# Finding the biaxial strain in the plane normal to [001] that gives Tl2S (antifluorite) the wanted shortest interatomic distance

For Tl2S (antifluorite), I'm looking for the biaxial strain in the plane normal to [001] that gives a shortest interatomic distance of 3.097 Å ± 0.002 Å, using PBEsol in the unnamed code. For this check, the available settings are -0.88, 0, +1.06 and +3.68 %, so the answer has to come from one of those.

Run 1 at -0.88 % comes out at 3.091 Å. Stretching a crystal usually moves its atoms apart. Given that the value is too low, +1.06 % is the sensible next setting, and it gives 3.104 Å. The last two runs, joined by a straight line, hit the target at roughly +0.02 %. 0 % is the nearest setting I can use, and it gives 3.096 Å. This one is inside the tolerance, and the search ends with three runs.